Target: an ionisation energy of 4.866 eV for SiGe (zinc blende), within 0.030 eV. The setting varied is thickness of a hydrogen-capped film with (110) faces, and each run is carried out with HSE06@PBE in GPAW 26.7.0. The geometries used here were obtained from an earlier relaxation with PBE. The workflow supports runs at the following settings only: 4, 6, 7.9 and 9.9 Å.

We start at 7.9 Å, which gives 4.952 eV.

Too high. A single run cannot indicate the direction of change, so we try 9.9 Å next, which gives 4.875 eV.

With this value inside the tolerance, the workflow finishes.